The question here is which share of Sn replaced by Ti brings the formation energy of SnO2 (Pa-3) to -2.42 eV/atom, with a tolerance of 0.06 eV/atom. The runs were done with PBEsol in GPAW 26.7.0. Runs are possible only at the following settings: 0, 25, 50, 75 and 100 %.

Starting at 25 %, we get -1.98 eV/atom. This is too high, and one run does not tell us which way to go. A second run at 0 % gives -1.68 eV/atom. From the last two runs, a linear estimate places the target at about 62 %. At 50 %, the nearest available setting, we obtain -2.28 eV/atom.

The step helped but did not go far enough. At 100 %, further along, the result is -2.89 eV/atom. Since the target falls between the runs at 50 % and 100 %, the next run is at 75 %, in between. The result is -2.59 eV/atom. The target of -2.42 eV/atom lies between the results for 50 % and 75 %, which are neighbours among the available settings. Neither is within the tolerance, so the search ends without a match. 50 % comes closest, at -2.28 eV/atom, and linear interpolation puts the target near 61 %.

The table below lists every run described above, in the order in which it was made.

| share replaced (%) | formation energy (eV/atom) |
|---|---|
| 25 | -1.98 |
| 0 | -1.68 |
| 50 | -2.28 |
| 100 | -2.89 |
| 75 | -2.59 |